The goal is to find the strain along [001] under uniaxial stress that brings the volume per atom of Li2Se (antifluorite) to 18.131 Å³, with a tolerance of 0.020 Å³. Each run is a PBE calculation in VASP. You can only run the calculation at the following settings: -1.6, -0.8, 0, +0.8 and +1.6 %.

The first run, at +1.6 %, gives 18.298 Å³. So far the value is too high. Since stretching a crystal usually gives it more volume, the next run uses 0 %, which gives 18.126 Å³. This lies within the tolerance of the target, so no further runs are needed.